For In8TeSe4S3 (P3m1), the strain along [1-100] under uniaxial stress is varied until the calculated mean nearest-neighbour distance equals 2.6417 Å within 0.0007 Å. All runs use PBE+D3(BJ) in VASP. Calculations are available only at the settings -2, -1, 0, +1 and +2 %.

Starting at -2 %, the calculation produces 2.6279 Å. The value so far is too low. Since stretching a crystal usually moves its atoms apart, the next run used -1 %, which gave 2.6336 Å. A straight line fitted to the previous two runs crosses the target at about +0.4 %. The next calculation uses the closest available setting, 0 %, and yields 2.6395 Å. The value moved toward the target without reaching it. Continuing in the same direction, a run at +2 % gives 2.6430 Å. From the last two runs, a linear estimate puts the target at roughly +1.3 %. At +1 %, the nearest setting available, the result is 2.6413 Å. This is close enough to the target of 2.6417 Å, and the search stops.

For reference, the runs described above are given below in the order in which they were made.

| strain (%) | mean nearest-neighbour distance (Å) |
|---|---|
| -2 | 2.6279 |
| -1 | 2.6336 |
| 0 | 2.6395 |
| 2 | 2.6430 |
| 1 | 2.6413 |